Target band gap of MgZn2CdO4 (Cm): scan over strain along [010] under uniaxial stress

We searched for the strain along [010] under uniaxial stress that brought the band gap of MgZn2CdO4 (Cm) to 0.804 eV, within 0.006 eV, using PBEsol calculations in VASP. Runs could be carried out only at -3, -1.5, 0, +1.5 and +3 %.

Starting at +3 %, the calculation returned 0.847 eV. The first result, obtained at the end of the available range, was too high. Only one direction was left to search, and +1.5 % was tried next. It gave 0.818 eV. Going further in the same direction, we ran the calculation at -1.5 % and obtained 0.754 eV. Since the target fell between the values at -1.5 % and +1.5 %, we chose 0 %, which lies between them, and obtained 0.787 eV. The search ended without a match. Between 0 % and +1.5 %, which are neighbours among the available settings, the result crossed 0.804 eV, yet neither value was close enough. Of the two, +1.5 % was closer with 0.818 eV. Interpolating linearly gave an estimate of about +0.8 %.